This search finds the biaxial strain in the (001) plane for which the volume per atom of AlGa2As3 (Imm2) equals 22.54 Å³ within 0.05 Å³. Calculations: PBEsol, VASP 6.6.1. Calculations exist for -2, -1, 0, +1 and +2 % and for no other settings.

The first run, at 0 %, gives 22.77 Å³. Because stretching a crystal usually gives it more volume, a result that is too high calls for a move toward -1 %. That run gives 22.53 Å³. That is close enough to 22.54 Å³. The search stops after two runs.